### Setting the uniaxial stress of SrTi2PbO6 (Fm-3m) by variation of strain along [001] under uniaxial stress

For SrTi2PbO6 (Fm-3m), the strain along [001] under uniaxial stress is sought at which the uniaxial stress equals 4.78 GPa to within 0.50 GPa. The uniaxial stress is calculated with PET-MAD-S 1.6+D3(BJ) using UPET 0.3.1. The accessible settings are limited to -2, -1, +1 and +2 %, and the answer is therefore confined to these values.

A first calculation was made at +1 %. It gave 2.55 GPa.

Since the value so far is too low and more stretching needs more tensile stress, the search continued with +2 %. This run gave 4.84 GPa.

The target is thus met within the tolerance, and the search concludes.